This section identifies which of 10 crystals of space group P3m1 that contain carbon reaches a formation energy of 0.5026 eV/atom to within 0.0300 eV/atom. Each candidate is calculated in turn with LDA in SIESTA.

The volume per atom of each candidate is known from earlier calculations and is listed below.

\begin{tabular}{lr}
\hline
candidate & volume per atom (Å³) \\
\hline
TaSiSnC & 16.030 \\
SiGe2C3 & 11.545 \\
Si8GeC7 & 11.613 \\
TiPbSeC & 19.671 \\
SiPb3C2 & 20.014 \\
SiSn3C2 & 18.405 \\
TiSi3C4 & 10.865 \\
SiGe3C2 & 14.929 \\
Ti3Ge2SnC2 & 16.816 \\
Ge5Sn2C & 22.680 \\
\hline
\end{tabular}

The choice of candidates follows a trend from earlier results for crystals of space group P3m1 that contain carbon: a larger volume per atom mostly comes with a higher formation energy.

For Si8GeC7, the first candidate, the formation energy comes out as -0.1178 eV/atom. To raise the result, we select TiPbSeC, with a larger volume per atom of 19.671 Å³. Its value is 0.0421 eV/atom. Since the result falls short of the target, the next candidate has a larger volume per atom. This is Ge5Sn2C (22.680 Å³), which gives 0.4903 eV/atom. It is the crystal that was looked for, and the search ends here.